# Matching a wanted density of states near the Fermi level among crystals that contain copper

The search covers 15 crystals that contain copper, looking for one with a density of states near the Fermi level of 1.300 states/eV per atom, within 0.050 states/eV per atom. Each candidate is calculated separately with PBE in ABINIT 10.8.3. The atomic positions and cell shapes were taken from PBEsol relaxations done beforehand.

The following table lists the known mean atomic mass of each candidate.

```
candidate                  mean atomic mass (u)
AlCu (CsCl type)                             45
SrCuH3 (cubic perovskite)                    31
Ta3Cu (Cu3Au type)                          152
CuSn3 (Cu3Au type)                          105
Hf2Cu (I4/mmm)                              140
TiAlCu (I4mm)                                46
CoCu (CsCl type)                             61
CuSn3 (P6_3/mmc)                            105
CuPt7 (Fm-3m)                               179
CuRh (CsCl type)                             83
CuPbH3 (cubic perovskite)                    55
NiCu3 (R-3m)                                 62
Ca2CuCl2O2 (I4/mmm)                          35
AlCuAg (P3m1)                                66
Al2NiCu (P4/mmm)                             44
```

Among crystals that contain copper, a higher mean atomic mass has mostly gone with a higher density of states near the Fermi level in earlier results, and the search uses this to pick candidates. For Al2NiCu, the first candidate, the result is 0.226 states/eV per atom. The result lies below the target. We move to a crystal with a higher mean atomic mass, CuPt7 (179 u), and get 1.278 states/eV per atom. This crystal meets the target, and the search stops here.